Calculations with PET-MAD-S 1.6, performed in UPET 0.3.1, are used to locate the pressure at which Sr2HfSnO6 (P4/mmm) has a change in volume per atom of -4.911 %, within 0.200 %. Within this study, a crystal can be computed at 3, 6, 9 and 12 GPa only.

The search begins at 3 GPa, where the result is -1.750 %. With the extreme setting of the first run giving too high a result, every remaining candidate lay on a single side of it. Of these, 9 GPa was tried next, and the calculation returned -4.816 %. The result falls within the tolerance, which concludes the search.